For MgF2 (rutile), we search for the strain along [001] under uniaxial stress that gives a band gap of 6.90 eV, with a tolerance of 0.01 eV. The calculations use PBE+D3(BJ) in VASP. The available settings are -2, -1, 0, +1 and +2 %. Nothing in between can be computed.

Our starting point is -2 %, with a result of 7.09 eV. The first run used the setting at one end of the range, and its result was already too high. That leaves only the settings on one side, so the next run uses -1 %, which gives 7.04 eV. The linear estimate from the last two runs is about +1.8 %. At +2 %, the nearest available setting, we get 6.90 eV. This value is close enough to the target, and we stop after three runs.

All runs from this page are collected below, in the order in which they were done.

| strain (%) | band gap (eV) |
|---|---|
| -2 | 7.09 |
| -1 | 7.04 |
| 2 | 6.90 |